Biaxial strain in its plane needed for a given band gap in Ge2TeSe (single layer)

This entry records a search for the biaxial strain in its plane at which Ge2TeSe (single layer) attains a band gap of 0.406 eV to within 0.020 eV, using PBEsol in GPAW. Calculations for this entry are available only at -1.5, -0.75, 0, +0.75 and +1.5 %.

The search begins at 0 %, where the result is 0.573 eV. That is above the target, but one run alone does not reveal the direction to take. A second run at -0.75 % yields 0.505 eV. Taking a straight line through the previous two runs, the target falls at about -1.84 %, and the closest setting that can be used, -1.5 %, produces 0.405 eV. This result lies within the tolerance, and the search ends.